BAs (zinc blende): solving for the biaxial strain in the (001) plane that yields a given minimum direct gap

At what biaxial strain in the (001) plane does BAs (zinc blende) reach a minimum direct gap of 3.163 eV, to within 0.007 eV? To find out, we run PBE calculations in GPAW at several settings. The set of settings that can be run is fixed to -2.4, -1.6, -0.8 and 0 %.

To begin, we calculate at 0 %. The result is 3.264 eV. With the first run at the end of the range already too high, every remaining candidate lies on one side. The workflow picks -0.8 % and obtains 3.216 eV. The last two results, joined by a straight line, point to about -1.68 %. Running at the nearest available setting, -1.6 %, gives 3.168 eV. That is close enough to 3.163 eV, and the search ends after three runs.